### Searching crystals that contain hafnium for a given band gap

Which of these 8 crystals that contain hafnium has a band gap of 3.7 eV, within 0.1 eV? We find out by calculating one candidate after another with PBE in Quantum ESPRESSO 7.5. Structure relaxation was done separately, with PBEsol. The table lists the known mean atomic mass of each candidate.

```
candidate   structure  mean atomic mass (u)
HfGeO4           P2/c                 52.52
LaHfN2         P4/mmm                 86.35
ZrHfO4          P-4m2                 55.62
HfSnPb2O6         R3m                 80.76
HfTiO4       I4_1/amd                 48.39
BaCaZrHfO6       Pmmm                 54.31
Hf3Ge3N8         R-3m                 61.82
HfWMoC3          P3m1                 82.39
```

In earlier results for crystals that contain hafnium, mean atomic mass and band gap mostly move in opposite directions: a higher mean atomic mass, a smaller band gap. That tells us where to look. BaCaZrHfO6 first. Its band gap is 3.5 eV. The result is below the target, so we move to a lower mean atomic mass. HfGeO4 has 52.52 u and gives 3.5 eV. Since that is too low, we pick a crystal with a lower mean atomic mass, namely HfTiO4 at 48.39 u. It gives 3.7 eV. That settles it. This crystal is the one looked for.